We looked for the pressure at which the mean nearest-neighbour distance of PtIr (C2/m) comes to 2.6919 Å, give or take 0.0008 Å. All runs were done with PBE in VASP 6.6.1. Runs exist for 0, 2, 4, 6 and 8 GPa and for no other settings.

A first calculation at 0 GPa comes out at 2.7073 Å. The value so far is too high. Since pressure usually brings the atoms closer together, the next setting to try is 4 GPa, which gives 2.6984 Å. Going by a straight line through the last two runs, the target should be at about 6.9 GPa. Running at the nearest setting, 6 GPa, gives 2.6941 Å. The direction was right, the distance not yet. The next run, at 8 GPa, gives 2.6899 Å. This search has no setting that works. The target of 2.6919 Å sits between the results for 6 GPa and 8 GPa, which are next to each other among the available settings, and neither is close enough. Of the two, 8 GPa comes nearest with 2.6899 Å. A linear interpolation gives about 7.0 GPa for the target.